Selecting from films that contain titanium by density of states near the Fermi level

Target: density of states near the Fermi level of 1.075 states/eV per atom ± 0.040 states/eV per atom among 9 films that contain titanium. Candidates are calculated one by one with PBE in VASP 6.6.1.

The table lists the mean nearest-neighbour distance of each candidate, taken from earlier calculations.

| candidate | crystal structure | film | mean nearest-neighbour distance (Å) |
|---|---|---|---|
| TiTaNbC3(010) | Imm2 | 6.7 Å | 2.147 |
| TiWO4(001) | P2/c | 7.3 Å | 1.901 |
| TiSi(110) | rock salt | 7.2 Å | 2.515 |
| Ti2N(001) | I4_1/amd | 8.9 Å | 2.063 |
| TiNi(100) | Cmcm | 5.6 Å | 2.469 |
| TiZnNiCu(110) | P4mm | 4.3 Å | 2.455 |
| Hf2TiN3(110) | I4/mmm | 8.9 Å | 2.142 |
| TiPdGe(10-10) | P-62m | 3.8 Å | 2.573 |
| Ti2Ag(001) | I4/mmm | 18.1 Å | 2.851 |

For films that contain titanium, earlier results link mean nearest-neighbour distance and density of states near the Fermi level: where the mean nearest-neighbour distance is larger, the density of states near the Fermi level is mostly higher as well. This sets the order of the search.

Starting with Ti2Ag(001): 1.333 states/eV per atom. Above target. Next is TiPdGe(10-10), with a smaller mean nearest-neighbour distance of 2.573 Å: 1.314 states/eV per atom. To bring the value down, TiZnNiCu(110) is chosen for its smaller mean nearest-neighbour distance (2.455 Å). Result: 0.997 states/eV per atom. A straight line through the last two results puts the target at a mean nearest-neighbour distance of about 2.484 Å. Nearest remaining: TiNi(100) (2.469 Å), which gives 1.179 states/eV per atom. Outcome of the search: no match. By the guiding rule and the data, the wanted mean nearest-neighbour distance lies between 2.455 Å and 2.469 Å, and no untried candidate has a value between these two. Runs made: four runs. Closest value: 0.997 states/eV per atom, for TiZnNiCu(110).